**Maximum atomic spin moment as the selection criterion among crystals of three elements**

Among 11 crystals of three elements, one with a maximum atomic spin moment of 3.45 μB, within 0.08 μB, was sought. Candidates were calculated one after another with HSE06 in VASP.

For reference, the candidates' mean nearest-neighbour distances from earlier calculations were as follows.

```
candidate         mean nearest-neighbour distance (Å)
MnBeSe2 (P-4m2)                                  2.34
Mn2AlCo (F-43m)                                  2.58
Ca2NiN2 (I4/mmm)                                 2.03
MgVO2 (C2/m)                                     2.09
CoSnO3 (R-3)                                     2.04
MnCdTe2 (P-4m2)                                  2.79
MgVSe2 (C2/m)                                    2.69
MnBe3Se4 (P-43m)                                 2.30
MgVS2 (C2/m)                                     2.55
Mn3BeSe4 (P-43m)                                 2.39
SrCrO2 (P4/mmm)                                  2.16
```

Among crystals of three elements, a larger mean nearest-neighbour distance had mostly gone with a larger maximum atomic spin moment in earlier results. The search used this as a guide, within crystals of three elements only.

For MnBe3Se4, the first candidate, the result was 4.44 μB.

Above target, so the search moved to a smaller mean nearest-neighbour distance: CoSnO3 (2.04 Å) gave 2.74 μB.

A straight line through the last two results put the target at a mean nearest-neighbour distance of about 2.15 Å. Of the remaining candidates, SrCrO2 came nearest (2.16 Å) and gave 3.43 μB.

It matched 3.45 μB within the tolerance, which identified it as the crystal looked for. The search took three runs.